Question: which of 10 crystals with the rock-salt structure has a density of 1.481 g/cm³, within 0.200 g/cm³? The density is calculated for one candidate at a time with LDA in VASP 6.6.1.

The table gives the known mean atomic mass of each candidate.

| candidate | mean atomic mass (u) |
|---|---|
| AlP | 29 |
| HfB | 95 |
| NaH | 12 |
| SrTe | 108 |
| CdO | 64 |
| GaP | 50 |
| CdTe | 120 |
| MgSe | 52 |
| NaCl | 29 |
| PbTe | 167 |

The choice of candidate relies on earlier results for crystals with the rock-salt structure, in which a higher mean atomic mass mostly came with a higher density.

Run 1: NaCl. Result 2.372 g/cm³.

A lower mean atomic mass should lower the result. Candidate NaH (12 u) gives 1.545 g/cm³.

This crystal is the one sought. Search complete.